Screening of crystals of space group P-3m1 for electronic permittivity

The task is to identify which of 11 crystals of space group P-3m1 has an electronic permittivity of 4.165, within 0.200. The electronic permittivity is calculated for one candidate at a time with PBEsol in the unnamed plane-wave code. The candidates and their minimum direct gap, as obtained in earlier calculations, are listed in the table below.

```
candidate	minimum direct gap (eV)
Ba2SrTi3O9	1.97
Ba2Ti3PbO9	2.09
Cs5RbBr6	4.30
MgBe2N2	5.03
Ba3TiSn2O9	2.96
Rb4NbGaF12	3.41
SrCa2As2	1.74
Rb4TaGaF12	4.28
Y2CN2O2	3.92
SrCaO2	3.28
Cs2PdC2	1.71
```

Among crystals of space group P-3m1, a larger minimum direct gap has in earlier results mostly gone with a lower electronic permittivity. The choice of candidates is guided accordingly. The initial candidate is Rb4NbGaF12, which gives 2.157. With the result too low, a candidate with a smaller minimum direct gap is selected, namely Ba2Ti3PbO9 at 2.09 eV. It yields 7.295. A linear estimate from the last two results places the target near a minimum direct gap of 2.89 eV. The closest remaining candidate is Ba3TiSn2O9, at 2.96 eV. Its result is 5.160. A straight line through the last two results puts the target at a minimum direct gap of about 3.37 eV. Of the remaining candidates, SrCaO2 comes nearest (3.28 eV), and it gives 3.990. The search is therefore complete, with this crystal as the result after four runs.